To identify a crystal with a longitudinal speed of sound of 6.030 km/s (tolerance 0.200 km/s) among 14 crystals of four elements, r2SCAN calculations were run in VASP 6.6.1 for one candidate at a time. The following table gives the mean atomic mass of each candidate, which was available beforehand.

```
candidate     structure  mean atomic mass (u)
BeAg2SnS4         I-42m                    59
Ba2ZrTiO6         Fm-3m                    51
SiGeSn2O8          Pmmm                    39
Ba2MnTeO6         Fm-3m                    55
Ba2GaOsO6         Fm-3m                    63
InBAsP              R3m                    58
MgSiAsP      I2_12_12_1                    40
AlAgHg2Te4        I-42m                   131
InCuSeS            Pmm2                    72
Be3HgSeS3          P3m1                    50
CdHg2Te2S          P3m1                   133
Sn4TeSe2S          Pmmm                    99
AlBAsN             P3m1                    32
Sc2Al4FeGe2      I4/mmm                    44
```

Earlier results for crystals of four elements showed that those with a higher mean atomic mass mostly had a lower longitudinal speed of sound. This guided the choice of candidates.

1. The initial candidate, Ba2ZrTiO6, gave a longitudinal speed of sound of 7.160 km/s.
2. Since the value exceeded the target, the next candidate had a higher mean atomic mass. This was Ba2GaOsO6 (63 u), which gave 6.030 km/s.

This crystal was therefore the one sought, and the search ended.